**Finding the pressure at which PbBi2Te4 (I-4m2) reaches a target lattice parameter c**

We look for the pressure that brings the lattice parameter c of PbBi2Te4 (I-4m2) to 12.097 Å (tolerance 0.030 Å), using PBE in VASP 6.6.1. Runs are possible only at 0, 1.5, 3 and 6 GPa.

The first try uses 0 GPa and yields 12.772 Å. The current result is too high. It is known that pressure usually shortens the lattice parameters. This points to 1.5 GPa, which gives 12.555 Å. The last two runs, joined by a straight line, point to about 4.7 GPa. The next run, at 6 GPa, the nearest available setting, gives 12.093 Å. This meets the target of 12.097 Å within the tolerance, and the search stops.